Search over biaxial strain in the (001) plane for a set density in HfO2 (Pca2_1)

For HfO2 (Pca2_1), at which biaxial strain in the (001) plane does the density come to 10.7 g/cm³ within 0.1 g/cm³? This is settled by PBEsol calculations in CP2K. For reference, the available settings are -3.6, -2.4, -1.2 and 0 %, and no others.

Starting at -2.4 %, the result is 11.1 g/cm³. Current result too high. Physically, stretching a crystal usually lowers its density. That points towards -1.2 %, which returns 10.9 g/cm³. By a linear estimate the target sits at about 0.0 %, so the next run is at the nearest available setting, 0 %. Result: 10.7 g/cm³. That is within the tolerance of the target, so the search stops here after three runs.